Finding the pressure at which TaPtSe4 (C2/m) reaches a target volume per atom

The aim is to find the pressure at which TaPtSe4 (C2/m) has a volume per atom of 20.4 Å³, within 0.1 Å³. Each run is a PBE+D3(BJ) calculation in VASP. The choice of setting is restricted to 0, 1, 2, 3 and 4 GPa.

Starting at 1 GPa gives 21.2 Å³.

Pressure lowers the volume per atom. With the value too high, 3 GPa is the next setting, and it yields 20.4 Å³.

That meets the target of 20.4 Å³. Search complete.